### Finding the biaxial strain in the (0001) plane at which Pd4SiGe (P-6) reaches a given density

The target is a density of 9.808 g/cm³ for Pd4SiGe (P-6), within 0.005 g/cm³, and the setting to find is the biaxial strain in the (0001) plane. The runs used PBE in VASP. The available settings for runs are -2.25, -1.5, -0.75 and 0 %, and no others.

I started at 0 %, which gives 9.774 g/cm³. The value so far is too low. Since stretching a crystal usually lowers its density, the next run was −1.5 %, which gave 9.832 g/cm³.

The last two runs give a linear estimate of about −0.88 %. The next run is at −0.75 %, the nearest setting, and gives 9.807 g/cm³. That is close enough to 9.808 g/cm³, so no further runs are needed.

All runs described above are listed below in the order they were made.

| strain (%) | density (g/cm³) |
|---|---|
| 0 | 9.774 |
| −1.5 | 9.832 |
| −0.75 | 9.807 |